**Selecting one of the films with (010) faces by its ionisation energy**

Which of 12 films with (010) faces has an ionisation energy of 7.20 eV, within 0.10 eV? The ionisation energy is calculated for one candidate at a time with PBE in GPAW 26.7.0.

For each candidate, the band gap is already known from earlier calculations:

\begin{tabular}{lrrr}
\hline
candidate & crystal structure & film & band gap (eV) \\
\hline
BaCl2(010) & Pnma & 4.7 Å & 5.732 \\
Ga3In2P5(010) & Cm & 8.0 Å & 1.388 \\
Al2GaIn2As5(010) & Cm & 4.2 Å & 1.721 \\
Zn2CdO3(010) & Imm2 & 15.3 Å & 0.609 \\
MgZnF4(010) & Cmmm & 13.5 Å & 3.942 \\
Al3Ga2Sb2As3(010) & Cm & 8.4 Å & 0.990 \\
CuBiTeSe(010) & Pmc2\_1 & 13.1 Å & 0.151 \\
Al4InAs2P3(010) & Cm & 4.0 Å & 2.037 \\
HfSn3O8(010) & Cmmm & 6.9 Å & 1.694 \\
ZrWN2O2(010) & Pc & 5.1 Å & 2.228 \\
HfTiO4(010) & Pc & 15.0 Å & 2.902 \\
La2ScInO6(010) & P2\_1/c & 8.6 Å & 2.592 \\
\hline
\end{tabular}

Earlier results for films with (010) faces show that those with a larger band gap mostly have a higher ionisation energy. This guides the choice of the next candidate.

The calculation for Al2GaIn2As5(010), the first candidate, gives 5.34 eV. That is too low, so a crystal with a larger band gap comes next: MgZnF4(010), whose band gap is 3.942 eV. It gives 8.12 eV. By a linear estimate from the last two results, the target lies near a band gap of 3.207 eV. The closest remaining candidate is HfTiO4(010) (2.902 eV), which gives 7.26 eV. Since the value is within the tolerance, this crystal is the answer, and no further crystals need to be checked.